Strain along [100] under uniaxial stress as a route to a target volume per atom in SrO2 (I4/mmm)

To find the strain along [100] under uniaxial stress that brings the volume per atom of SrO2 (I4/mmm) to 14.605 Å³ within 0.010 Å³, runs with MACE-MPA-0 in MACE are made at several settings. Runs could be performed at -2, -1, 0, +1 and +2 % and at no other settings.

The first run, at 0 %, gives 14.756 Å³. The value so far was too high. Since stretching a crystal usually gives it more volume, the next run moved to -1 %, which gave 14.684 Å³. By a linear estimate from the last two runs, the target lies at about -2.1 %. At -2 %, the nearest setting available, the value is 14.611 Å³. That result is within the tolerance, and no further runs were needed.